Using r2SCAN in GPAW 26.7.0, we look for the share of Ge replaced by C that brings the lattice parameter a of Ge5Sn3 (P-43m) to 5.02 Å, with a tolerance of 0.06 Å. The available settings are limited to 0, 20, 60, 80 and 100 %.

The first run, at 20 %, gives 5.74 Å. Since the value is too high and one run shows no direction, we add a run at 80 %. It comes out at 4.92 Å. The results at 20 % and 80 % enclose the target, so 60 % comes next. It yields 5.20 Å. Neither 60 % nor 80 %, which are neighbours among the settings, gives a result within the tolerance, although the target of 5.02 Å lies between their results. The closest is 80 %, with 4.92 Å. A straight line between the two points reaches the target at about 73 %.